Hunting through crystals that contain gallium for a target volume per atom

Which of 15 crystals that contain gallium has a volume per atom of 23.077 Å³, within 0.800 Å³? I calculated the volume per atom with vdW-DF3-opt1 in Quantum ESPRESSO, one candidate at a time.

Here is the mean atomic mass of each candidate, known in advance:

\begin{tabular}{lrr}
\hline
candidate & structure & mean atomic mass (u) \\
\hline
Ga2GeSe & I-42d & 73 \\
GaInSbAs & Pmc2\_1 & 95 \\
ScGaIn2O6 & P-6m2 & 44 \\
GaAlP2 & I-42d & 40 \\
Al3GaRu2 & C2 & 59 \\
Al2GaAg3Se6 & C2 & 77 \\
GaN & wurtzite & 42 \\
Ga4SiGeSe2 & I-4 & 67 \\
Ga2O3 & C2/m & 37 \\
AlGa3Bi3N & Pmm2 & 110 \\
AlGaIn2O6 & P-6m2 & 42 \\
GaIn6Sb7 & R3 & 115 \\
AlGaBi2 & I-42d & 129 \\
GaInAsN & Pmc2\_1 & 68 \\
GaCu7 & Fm-3m & 64 \\
\hline
\end{tabular}

For crystals that contain gallium, earlier results show a clear tendency: a higher mean atomic mass mostly comes with a larger volume per atom. I let this guide the choice. The search opens with GaInAsN, whose volume per atom turns out to be 18.742 Å³. The value is too low, so the next candidate has a higher mean atomic mass: Al2GaAg3Se6, at 77 u, giving 24.406 Å³. A straight line through the last two results puts the target at a mean atomic mass of about 75 u. Of the remaining candidates, Ga2GeSe comes nearest (73 u), and it gives 23.617 Å³. That value is what I was looking for, so the search ends with this crystal.